# Finding the strain along [001] under uniaxial stress that gives W3Si5Ge (Fmm2) a wanted density

At which strain along [001] under uniaxial stress does W3Si5Ge (Fmm2) have a density of 10.416 g/cm³, within 0.010 g/cm³? We answer this question with WC calculations in SIESTA. Our runs are limited to the settings -3, -2, -1 and 0 %.

At 0 %, our first run yields 10.215 g/cm³. The current value is too low, and stretching a crystal usually lowers its density. The next setting is therefore -2 %. It returns 10.348 g/cm³. A straight line through the last two runs reaches the target at about -3.0 %. The nearest available setting is -3 %, which gives 10.416 g/cm³. This meets the target of 10.416 g/cm³ within the tolerance, and the search finishes after three runs.

To keep track of the steps, the table below sets out every run in the order in which it happens.

```
strain (%)  density (g/cm³)
0                    10.215
-2                   10.348
-3                   10.416
```